Out of 11 films that contain zinc, which one has an electron affinity of 2.8 eV within 0.1 eV? Candidates are calculated one at a time with PBEsol in GPAW to answer this. Earlier calculations already give the mean nearest-neighbour distance for every candidate, as listed here:

| candidate | crystal structure | film | mean nearest-neighbour distance (Å) |
|---|---|---|---|
| ZnF2(110) | rutile | 13.3 Å | 1.9913 |
| Mg5Zn3Cu2O10(11-20) | – | 8 Å, Cu at the surface | 1.9073 |
| Zn3SeS2(100) | Imm2 | 3.9 Å | 2.2640 |
| Sr2Zn2BiAsF2(100) | – | 8 Å, Bi at the surface | 2.4552 |
| Mg3Zn2O5(110) | – | 7 Å, Zn at the surface | 2.0545 |
| Zn3BeSeS3(11-20) | P3m1 | 9.4 Å | 2.2217 |
| CdZnS2(11-20) | R3m | 7.9 Å | 2.3273 |
| Zn3HgS4(010) | Cm | 7.7 Å | 2.2961 |
| MgZn2CdO4(010) | Amm2 | 7.9 Å | 1.9081 |
| MgZnSe2(10-10) | P6_3mc | 7.1 Å | 2.4107 |
| Zn2GeSn2O8(100) | C2/m | 15.6 Å | 1.9413 |

Earlier results for films that contain zinc show that those with a larger mean nearest-neighbour distance mostly have a smaller electron affinity, which helps guide the choice of the next candidate. The search begins with Zn2GeSn2O8(100), for which the electron affinity is 5.5 eV. As the result lies above the target, the search continues with MgZnSe2(10-10), where the mean nearest-neighbour distance is larger at 2.4107 Å, and obtains 4.3 eV. Being too high, this calls for a candidate with a mean nearest-neighbour distance that is larger. Sr2Zn2BiAsF2(100), at 2.4552 Å, gives 2.8 eV. This is the crystal we were looking for, so the search stops here.